The effective electron mass of crystals of space group P-3m1: a screening for a specified value

The question is which of 11 crystals of space group P-3m1 has an effective electron mass of 0.55 mₑ, within 0.02 mₑ. The effective electron mass is calculated for one candidate at a time with PBEsol in VASP 6.6.1. The following table gives, for each candidate, the band gap taken from earlier calculations.

| candidate | band gap (eV) |
|---|---|
| ScAl3O6 | 4.11 |
| ScGa3O6 | 2.38 |
| SrAg2Se2 | 0.41 |
| Ga2InBiO6 | 0.83 |
| AlGaCu2O4 | 1.37 |
| Ba3CaTa2O9 | 3.22 |
| K2AgF3 | 1.98 |
| Cs2MgCdBr6 | 3.24 |
| ScIn3O6 | 1.15 |
| SrCaO2 | 3.17 |
| Mg2PbS3 | 1.18 |

Among crystals of space group P-3m1, earlier results indicate that a larger band gap mostly goes with a larger effective electron mass. The search uses this as a guide. Beginning with ScIn3O6, the calculation yields an effective electron mass of 0.24 mₑ. This is below the target, so a crystal with a larger band gap is taken next. The choice is K2AgF3, whose band gap is 1.98 eV, and it gives 0.67 mₑ. A linear estimate through the last two points indicates a band gap of about 1.75 eV for the target. The remaining candidate nearest to this is AlGaCu2O4, at 1.37 eV, which gives 0.54 mₑ. The result matches the target of 0.55 mₑ within the tolerance, so this crystal is the one sought, found after three runs.